Search over biaxial strain in the (001) plane for a target mean nearest-neighbour distance in Al12Sb3As8P (Cm)

The aim is to determine the biaxial strain in the (001) plane for which Al12Sb3As8P (Cm) attains a mean nearest-neighbour distance of 2.478 Å, within a tolerance of 0.001 Å. The calculations are carried out in UPET 0.3.1 with PET-OMAD-S. Calculations are available only at the following settings: 0, +0.5, +1 and +1.5 %.

At 0 %, the initial calculation yields 2.466 Å. So far the result is too low. It is known that stretching a crystal usually moves its atoms apart. The search therefore moves to +1 %, which yields 2.475 Å. A linear estimate based on the last two results places the target near +1.33 %. The closest setting that can be used is +1.5 %, and it yields 2.479 Å. The deviation from the target is within the tolerance, and the search stops here.